### Adjusting the biaxial strain in the (0001) plane to reach a wanted volume per atom in WS2 (P6_3/mmc)

The volume per atom of WS2 (P6_3/mmc) depends on the biaxial strain in the (0001) plane. We look for the biaxial strain in the (0001) plane at which it equals 17.931 Å³, within 0.060 Å³. All runs use SevenNet-l3i5+D3(BJ) in SevenNet 0.13.0. The calculations are limited to the settings 0, +1.5, +3 and +4.5 %.

A first calculation at 0 % yields 17.517 Å³. We have a value that is too low. It is known that stretching a crystal usually gives it more volume. That points the search toward +3 %. With +3 % we obtain 18.291 Å³.

A straight line through the last two runs reaches the target at about +1.6 %. The nearest available setting is +1.5 %. It gives 17.917 Å³. The value matches the target within the tolerance. The search is complete after three runs.